We look for the biaxial strain in the (001) plane that gives Cu3AuSn4 (C2/m) a density of 8.750 g/cm³, to within 0.006 g/cm³, using CHGNet 0.3.0 in the chgnet package. The setup allows runs at -0.8, 0, +0.8 and +1.6 % and at no other settings.

The run at 0 % gives 8.764 g/cm³. The value so far is too high. Since stretching a crystal usually lowers its density, the next run moves to +1.6 %, which gives 8.701 g/cm³. The target lies between the results at 0 % and +1.6 %, so we run next at +0.8 %, between them. It gives 8.733 g/cm³. Between the neighbouring settings 0 % and +0.8 %, the result passes 8.750 g/cm³, but neither run lands within the tolerance. The closest setting is 0 % with 8.764 g/cm³. A linear estimate places the target at roughly +0.36 %.